# Finding a crystal with a given effective electron mass among crystals of space group P6_3/mmc

Goal: an effective electron mass of 0.285 mₑ (tolerance 0.010 mₑ) among 11 crystals of space group P6_3/mmc. Method: LDA in FLEUR, one candidate per run. The geometries come from a prior relaxation with PBEsol.

From earlier calculations I already have the band gap for every candidate, as shown in the following table.

| candidate | band gap (eV) |
|---|---|
| Li3P | 0.586 |
| GaAgO2 | 0.693 |
| NaNbSe2 | 0.434 |
| GaCuO2 | 1.000 |
| Na3P | 0.373 |
| ScAgO2 | 2.195 |
| BaLiBi | 0.433 |
| LiYO2 | 3.325 |
| Hf2SN2 | 0.762 |
| C | 3.073 |
| GaInO3 | 1.467 |

For crystals of space group P6_3/mmc, earlier results show that a larger band gap mostly goes with a larger effective electron mass, and I choose the next candidate on that basis.

I started with Hf2SN2 and obtained 0.439 mₑ. To bring the value down, I picked Na3P, with a smaller band gap (0.373 eV), and got 0.066 mₑ. By a linear estimate from the last two results, the target corresponds to a band gap near 0.601 eV. The closest candidate left is Li3P, at 0.586 eV. It gave 0.286 mₑ. This crystal is the one I was looking for.